**Search for the pressure that gives GaP (zinc blende) a target maximum zone-centre phonon frequency without LO shift**

At which pressure does GaP (zinc blende) have a maximum zone-centre phonon frequency without LO shift of 367.48 cm⁻¹? A deviation of up to 2.00 cm⁻¹ is accepted. The search uses PBEsol calculations run in VASP. Only the settings 0, 2, 4 and 8 GPa are available for runs.

A first run at 0 GPa gives 356.95 cm⁻¹. Run 1 used the outermost setting. The value was below the target. Settings past this end do not exist. The search therefore continues inward with 2 GPa. This run gives 366.75 cm⁻¹. The target of 367.48 cm⁻¹ is met within the tolerance. The search stops here.